The task is to find which of 13 crystals that contain iodine has a maximum zone-centre phonon frequency without LO shift of 651.40 cm⁻¹, within 30.00 cm⁻¹. The maximum zone-centre phonon frequency without LO shift is calculated for one candidate at a time with PBEsol in the unnamed code.

Values of volume per atom for each candidate, from earlier calculations, are listed below.

```json
[
  {"candidate": "AlI3O9 (P6_3)", "volume per atom (Å³)": 13.73},
  {"candidate": "RbPbI3 (Cmcm)", "volume per atom (Å³)": 42.48},
  {"candidate": "KAs4IO6 (P6/mmm)", "volume per atom (Å³)": 18.43},
  {"candidate": "Cs2LiSbI6 (Fm-3m)", "volume per atom (Å³)": 40.94},
  {"candidate": "KBi4IO6 (P6/mmm)", "volume per atom (Å³)": 25.35},
  {"candidate": "BaScIO2 (Cmcm)", "volume per atom (Å³)": 23.45},
  {"candidate": "InI (Cmcm)", "volume per atom (Å³)": 34.62},
  {"candidate": "Mg2AsI (P3m1)", "volume per atom (Å³)": 31.24},
  {"candidate": "SrCaSbI (Pmmm)", "volume per atom (Å³)": 34.42},
  {"candidate": "Cs2PtI3F3 (Fmm2)", "volume per atom (Å³)": 32.52},
  {"candidate": "AgI (wurtzite)", "volume per atom (Å³)": 33.55},
  {"candidate": "Cs2PdI6 (Fm-3m)", "volume per atom (Å³)": 38.74},
  {"candidate": "Li2HIO (Pnma)", "volume per atom (Å³)": 18.72}
]
```

In earlier results for crystals that contain iodine, volume per atom and maximum zone-centre phonon frequency without LO shift mostly change in opposite directions. Candidates are chosen accordingly.

Starting with InI, the result is 88.10 cm⁻¹. Since the value is below the target, Mg2AsI is chosen next for its smaller volume per atom of 31.24 Å³. It yields 342.39 cm⁻¹. A straight line through the last two results puts the target at a volume per atom of about 27.13 Å³. Of the remaining candidates, KBi4IO6 comes nearest (25.35 Å³), and it gives 659.55 cm⁻¹. The crystal therefore matches the target, and no further candidates are needed.